In this section, 11 crystals of space group C2/m were searched for one with a volume per atom of 9.413 Å³ to within 0.500 Å³. The runs were made one after another with PBEsol in VASP. For every candidate, the mean atomic mass had been known beforehand. The values are given below.

```
candidate   mean atomic mass (u)
InCo2Sb                    88.61
Cu3SbTe4                  102.85
Te                        127.60
Sr2TaBiO6                  66.12
Be3CdF8                    24.29
Ta2W2Mo3                  145.35
HfTi2TaO8                  48.60
ScAl5N6                    21.99
NaNiO2                     28.42
ZrTaCo4Si4                 62.02
Ru2W3Si10                  68.97
```

Previous results had indicated that, among crystals of space group C2/m, a higher mean atomic mass usually meant a larger volume per atom, and candidates were chosen with this in view. The search began with InCo2Sb, which gave 15.947 Å³. The value lay above the target. The next candidate therefore had a lower mean atomic mass: ZrTaCo4Si4, with 62.02 u, which gave 12.761 Å³. A linear estimate from the last two results placed the target near a mean atomic mass of 34.08 u. The closest remaining candidate was NaNiO2, with 28.42 u, which gave 9.785 Å³. This result met the target of 9.413 Å³ within the tolerance, so the crystal sought had been identified after three runs.